On the biaxial strain in the (0001) plane required for a given Fermi velocity of LuSi2 (P6/mmm)

Which biaxial strain in the (0001) plane brings the Fermi velocity of LuSi2 (P6/mmm) to 7.21 ×10⁵ m/s, within 0.01 ×10⁵ m/s? Calculations with PBE in CP2K can answer this. Calculations can only be run at the following settings: 0, +0.5, +1 and +1.5 %.

At +0.5 %, the calculation gives 7.05 ×10⁵ m/s. Because the result is too low and the trend is not yet known, I ran a second calculation at +1.5 %. The result was 7.21 ×10⁵ m/s. This meets the target within the tolerance. The search is complete after two runs.